The question for TmYAg2 (Heusler) is at which biaxial strain in the (111) plane its strain normal to the plane reaches -0.65 %, within 0.09 %. I am answering it with MACE-MPA-0 calculations in MACE. Runs are possible only at -1.5, -0.75, +0.75 and +1.5 %, so the answer has to come from these settings.

I started at +0.75 %, which gives -0.49 %.
The value so far was too high. Since a crystal that is stretched in a plane usually gets thinner across it, I moved to +1.5 %, on the side this points to, and obtained -0.95 %.
Neither +0.75 % nor +1.5 % gives a result within the tolerance, although they are neighbouring settings and the target of -0.65 % lies between their results. The nearest I can get is +0.75 %, with -0.49 %. By a straight line between the two results, the target would be reached at about +1.01 %.